Which of the 11 films that contain oxygen reaches an electron affinity of 1.274 eV, within 0.100 eV? We answer this by calculating candidates one at a time with PBE+D3(BJ) in SIESTA.

The table below lists the band gap of each candidate, taken from earlier calculations.

```
candidate       crystal structure    film  band gap (eV)
ZnCdO2(11-20)                 R3m   5.0 Å          1.201
Ba2SO(11-20)                 R-3m   8.3 Å          2.567
GaInO3(10-11)                 R-3   8.6 Å          0.956
MgZnO2(10-10)                R-3m   3.5 Å          1.519
KCaCO3F(11-20)              P-6m2   5.1 Å          4.414
BaBiBrO2(100)                I4mm   4.1 Å          2.522
Ag2O(111)                   Pn-3m   8.3 Å          0.551
Li2O(110)            antifluorite  11.5 Å          3.793
Ba2LaSbO6(010)               C2/m   9.1 Å          2.137
La2O3(0001)                 P-3m1   5.9 Å          4.067
RbAlO2(010)                Pna2_1   4.0 Å          2.286
```

For films that contain oxygen, previous results suggest that the band gap and the electron affinity tend to move in opposite directions: a larger band gap mostly means a smaller electron affinity. The search makes use of this. A first run for ZnCdO2(11-20) yields 4.279 eV. Since the value is too high, we picked KCaCO3F(11-20), which has a larger band gap of 4.414 eV. The result is 1.050 eV. Drawing a straight line through the last two results, we expect the target at a band gap of roughly 4.191 eV. La2O3(0001), with 4.067 eV, is the nearest remaining candidate and gives 1.441 eV. After three runs, we stop here without a suitable crystal. To meet the target of 1.274 eV, the band gap should lie between 4.067 eV and 4.414 eV, as both our results and the search rule indicate. No remaining candidate has band gap in that interval. The closest we came was La2O3(0001), with 1.441 eV.